Crystals of space group Cm screened for a target minimum optical phonon frequency

The aim is to identify, among 9 crystals of space group Cm, one whose minimum optical phonon frequency equals 81.6 cm⁻¹ within 2.0 cm⁻¹. Each candidate is calculated separately in MACE using MACE-MPA-0.

The following table lists the bulk modulus of the candidates, taken from previous calculations.

| candidate | bulk modulus (GPa) |
|---|---|
| In2Ni3Sb2 | 88 |
| Sc3Ga2InN6 | 195 |
| Al2Ga3AsP4 | 85 |
| Ti3NbCN3 | 265 |
| Y2HfGeO7 | 110 |
| Mg2ZnCdTe4 | 36 |
| Sc3InO6 | 143 |
| NiPd2Sn4 | 89 |
| TaNb3N4 | 351 |

For crystals of space group Cm, previous results show a tendency for the minimum optical phonon frequency to be higher where the bulk modulus is higher. This is used to guide the search.

The initial calculation, for Y2HfGeO7, returns 93.9 cm⁻¹.

Too high, so Al2Ga3AsP4 is tried next, with a lower bulk modulus of 85 GPa. Its result is 80.5 cm⁻¹.

This crystal therefore meets the target of 81.6 cm⁻¹ within the tolerance and is the one sought.